Screening crystals of space group P3m1 for a target minimum direct gap

Among 15 crystals of space group P3m1, we want one with a minimum direct gap of 0.96 eV, accepting a deviation of up to 0.10 eV. The candidates are run one by one with LDA in Elk 10.4.9. Before these calculations, the structures had already been relaxed with PBEsol. Below is the mean atomic mass of each candidate, which is available before any of the new calculations.

```json
[
  {"candidate": "Al2BP3", "mean atomic mass (u)": 26.28},
  {"candidate": "AlIn3N4", "mean atomic mass (u)": 53.43},
  {"candidate": "MgCd2Se3", "mean atomic mass (u)": 81.01},
  {"candidate": "Al2SbP", "mean atomic mass (u)": 51.67},
  {"candidate": "Al2SbAs", "mean atomic mass (u)": 62.66},
  {"candidate": "LaAlO3", "mean atomic mass (u)": 42.78},
  {"candidate": "Li2BrCl", "mean atomic mass (u)": 32.31},
  {"candidate": "NaSbTe2", "mean atomic mass (u)": 99.99},
  {"candidate": "Zn3HgSe2S2", "mean atomic mass (u)": 77.35},
  {"candidate": "ScInN2", "mean atomic mass (u)": 46.95},
  {"candidate": "ZnCdSe2", "mean atomic mass (u)": 83.93},
  {"candidate": "Cd3PbSeS3", "mean atomic mass (u)": 89.95},
  {"candidate": "Ge2SnTe3", "mean atomic mass (u)": 107.80},
  {"candidate": "GaBP2", "mean atomic mass (u)": 35.62},
  {"candidate": "ZnSiN2", "mean atomic mass (u)": 30.37}
]
```

A useful guide comes from earlier results for crystals of space group P3m1: where the mean atomic mass is higher, the minimum direct gap is mostly smaller. The first candidate is ZnCdSe2, and its minimum direct gap comes out as 0.50 eV. Since the value is too low, we picked Zn3HgSe2S2, which has a lower mean atomic mass of 77.35 u. The result is 0.56 eV. A linear estimate from the two most recent results gives a mean atomic mass of about 33.48 u. The nearest remaining crystal is Li2BrCl, with 32.31 u, and it gives 4.80 eV. That is too high, so the next candidate should have a higher mean atomic mass. We chose AlIn3N4, whose mean atomic mass is 53.43 u, and it gives 0.27 eV. A straight line through the last two results puts the target at a mean atomic mass of about 50.21 u. Of the remaining candidates, Al2SbP (51.67 u) comes nearest, and it gives 0.19 eV. This is a step away from the target. Al2SbP does not follow the rule of thumb, so the mean atomic mass cannot be the whole story. Since the value is too low, we picked GaBP2, which has a lower mean atomic mass of 35.62 u. The result is 1.00 eV. The result lies close enough to 0.96 eV, which makes this crystal the one we wanted. The search ended after six runs.